Searching crystals of space group Imma that contain oxygen for a target minimum direct gap

The search covers 8 crystals of space group Imma that contain oxygen and seeks a minimum direct gap of 1.92 eV, within 0.06 eV, using PBE in CP2K 2026.2 for one candidate after another.

Each candidate comes with a known mean atomic mass, given below.

| candidate | mean atomic mass (u) |
|---|---|
| BaZrSn2O7 | 53 |
| BaZrGe2O7 | 44 |
| InGaZnO4 | 45 |
| BaZrSi2O7 | 36 |
| ZnCdSnO4 | 51 |
| Mg2SnO4 | 33 |
| BaZrPb2O7 | 69 |
| SrTiO3 | 37 |

The search relies on a trend from earlier results for crystals of space group Imma that contain oxygen: where the mean atomic mass is higher, the minimum direct gap is mostly smaller.

The search starts with BaZrSi2O7, whose minimum direct gap comes out at 2.09 eV. That is too high, so the next candidate has a higher mean atomic mass: SrTiO3, with a mean atomic mass of 37 u. It gives 1.89 eV. This matches the target of 1.92 eV, and the search ends after two runs.